**Selecting from crystals that contain antimony by band gap**

Which of 13 crystals that contain antimony has a band gap of 0.30 eV, within 0.04 eV? The band gap is calculated with rSCAN in GPAW, one candidate at a time. All crystal structures had been relaxed with PBE before these calculations. Listed below: the known mean atomic mass of all candidates.

| candidate | structure | mean atomic mass (u) |
|---|---|---|
| Al3Ga2SbAs2P2 | Cm | 55 |
| Al3Ga3Bi2Sb3As | Cm | 96 |
| Al3GaSbAs2P | Amm2 | 57 |
| Al2SbP | P-4m2 | 52 |
| GaAlSb2 | P-4m2 | 85 |
| Al2SbP | Pmn2_1 | 52 |
| CaGa2Sb2 | R-3m | 85 |
| Al3Ga2Sb2As3 | Cm | 69 |
| Ga3SbAsP | P3m1 | 73 |
| In3SbAs2 | Imm2 | 103 |
| AlSb | WC type | 74 |
| Al2Ga2Sb3As | C2 | 79 |
| Ga3SbAs2 | Imm2 | 80 |

For crystals that contain antimony, a higher mean atomic mass has mostly gone with a smaller band gap in earlier results. The choice is guided by that.

First up: Al2Ga2Sb3As, with a band gap of 0.70 eV.

Above target, so the search moves to a higher mean atomic mass: In3SbAs2 at 103 u gives 0.00 eV.

Linear estimate: a mean atomic mass near 93 u. The closest remaining candidate is Al3Ga3Bi2Sb3As at 96 u, which yields 0.29 eV.

With a result matching 0.30 eV, this crystal is the one looked for. It took three runs.